Finding a wanted ionisation energy within films that contain oxygen

The target was an ionisation energy of 2.05 eV, within 0.10 eV, among 14 films that contain oxygen. Calculations used PBE in Quantum ESPRESSO 7.5, one candidate at a time.

The table below records the mean nearest-neighbour distance of each candidate, taken from earlier calculations.

| candidate | crystal structure | film | mean nearest-neighbour distance (Å) |
|---|---|---|---|
| GeO2(001) | P4_12_12 | 7.3 Å | 1.727 |
| SiO2(001) | rutile | 4.0 Å | 1.664 |
| CaHfO2F2(11-20) | R3m | 7.4 Å | 2.091 |
| Cs2O(11-20) | R-3m | 8.5 Å | 2.659 |
| Li2NbBiO6(11-20) | R-3 | 10.5 Å | 1.957 |
| YScO3(11-20) | P3m1 | 7.1 Å | 2.070 |
| AlInO3(100) | C2/m | 6.4 Å | 1.868 |
| In2O3(0001) | R-3c | 4.9 Å | 2.052 |
| Mg3Zn2O5(100) | C2/m | 4.4 Å | 1.896 |
| La2SO2(11-20) | P-3m1 | 8.1 Å | 2.428 |
| Cu3AgO2(0001) | R-3m | 12.3 Å | 1.924 |
| Cd2As2O7(110) | C2/m | 16.7 Å | 1.824 |
| ZnSnO3(11-20) | R3c | 8.0 Å | 1.994 |
| LuTaO4(001) | P2/c | 5.2 Å | 1.909 |

Among films that contain oxygen, a larger mean nearest-neighbour distance had mostly gone with a lower ionisation energy in earlier results. The search used this as a guide, within films that contain oxygen only.

The first calculation, for Mg3Zn2O5(100), returned 4.35 eV. Above target, so the search moved to a larger mean nearest-neighbour distance: La2SO2(11-20) (2.428 Å) gave 4.22 eV. The result lay above the target. The next candidate, Cs2O(11-20), had a larger mean nearest-neighbour distance (2.659 Å) and gave 2.05 eV. This crystal met the target, so the search stopped here.